The aim was to find the pressure at which the band gap of Rb2Te (P6_3/mmc) reached 2.071 eV, within 0.030 eV. Each run was a PBE calculation in FLEUR. The structures used here had first been relaxed with LDA. No runs were possible at settings other than 0, 1.5, 3, 4.5 and 6 GPa.

The first run, at 1.5 GPa, gave 1.920 eV. The result lay below the target, and a second point was needed to find the direction. At 4.5 GPa the value was 2.165 eV. A straight line through the last two runs reached the target at about 3.3 GPa. The nearest available setting was 3 GPa, which gave 2.058 eV. This met the target within the tolerance. In all, three runs were made.